# Lattice parameter a of ScTaGe2O6 (Fm-3m) as a function of pressure

Aim: to find the pressure at which the lattice parameter a of ScTaGe2O6 (Fm-3m) reaches 7.972 Å, within 0.010 Å. Method: PBE calculations in CP2K 2026.2. Only the settings 0, 4, 8, 12 and 16 GPa are available for the calculations.

First setting: 0 GPa. Result: 8.036 Å.

The current result is too high. It is known that pressure usually shortens the lattice parameters, so the search moves to 4 GPa, where the value is 7.974 Å.

This meets the target of 7.972 Å within the tolerance, and the search stops here.